### Which biaxial strain in the (0001) plane gives Ge11C (P3m1) the density I want

At which biaxial strain in the (0001) plane does the density of Ge11C (P3m1) reach 5.177 g/cm³, within 0.010 g/cm³? I answered this with PET-OMat-S calculations in UPET. Runs are possible at -0.8, 0, +0.8 and +1.6 % and at no other settings.

Starting at 0 %, I get 5.112 g/cm³. The result so far is too low. Since stretching a crystal usually lowers its density, I moved to -0.8 %, which gives 5.180 g/cm³. Done: -0.8 % gives 5.180 g/cm³, which is within tolerance, after two runs in total. Interpolated between runs, 5.177 g/cm³ falls at roughly -0.765 %.